The question is which strain along [100] under uniaxial stress brings the volume per atom of ZrTiPb2O6 (P4mm) to 13.582 Å³, within 0.006 Å³. Runs with PBEsol in VASP 6.6.1 are used to find it. The search is restricted to -0.8, 0, +0.8 and +1.6 %, since runs are possible at these settings alone.

The initial setting is −0.8 %. It gives 13.510 Å³.

The last result was too low. The correction follows from the fact that stretching a crystal usually gives it more volume. The next run was made at 0 %. This gave 13.536 Å³.

A straight line through the last two runs reaches the target at about +1.42 %. The nearest available setting is +1.6 %, which gives 13.596 Å³.

Since the results at 0 % and +1.6 % bracket the target, +0.8 % is chosen next. It yields 13.564 Å³.

Between the neighbouring settings +0.8 % and +1.6 %, the result passes the target of 13.582 Å³. Neither of the two results is close enough to count. The closest is the one for +1.6 %, at 13.596 Å³. The target would be reached at about +1.25 % if the result varied linearly between them.

The table that follows records each run in the sequence in which it was performed.

```
strain (%),volume per atom (Å³)
-0.8,13.510
0,13.536
1.6,13.596
0.8,13.564
```